# Matching of a target formation energy within a set of crystals that contain molybdenum

Which of 10 crystals that contain molybdenum has a formation energy of -0.28 eV/atom, to within 0.03 eV/atom, is determined by calculating one candidate after another with PBE+D3(BJ) in VASP 6.6.1.

Earlier calculations provide the mean nearest-neighbour distance of every candidate, as summarised in the table below.

```
candidate  structure  mean nearest-neighbour distance (Å)
ReMoSe4           Cm                                 2.51
TaMoTe2S2       P3m1                                 2.55
MoSnSe4        P-6m2                                 2.64
MoSnTeSe3       P3m1                                 2.75
TaWMo2Se8         Cm                                 2.54
Zr2WMoS8        P3m1                                 2.48
TaMo3S8         Imm2                                 2.41
TiNbMo2S8       P3m1                                 2.42
TiWMo2S8          Pm                                 2.41
VW2MoSe8       P-6m2                                 2.52
```

For crystals that contain molybdenum, a larger mean nearest-neighbour distance has been found in earlier results to go mostly with a higher formation energy, and the selection was guided accordingly.

Starting with TiNbMo2S8, a value of -1.10 eV/atom is obtained. This result is too low, so a crystal with a larger mean nearest-neighbour distance is taken next: MoSnSe4, with a mean nearest-neighbour distance of 2.64 Å. It gives -0.29 eV/atom. This is within the tolerance of the target, -0.28 eV/atom, and this crystal is therefore identified as the one sought. The search ended after two runs.